To locate the biaxial strain in the (001) plane that brings the band gap of CdCu2SnO4 (C2/m) to 0.214 eV (tolerance 0.010 eV), we carried out a series of PBEsol calculations with GPAW. Calculations are available only at the following settings: -2, -1, 0 and +2 %.

The search started at 0 % with a result of 0.154 eV.

This lies below the target. A second run at −1 %, needed to determine the direction of change, yields 0.216 eV.

With 0.216 eV at −1 %, the target of 0.214 eV is reached after two runs.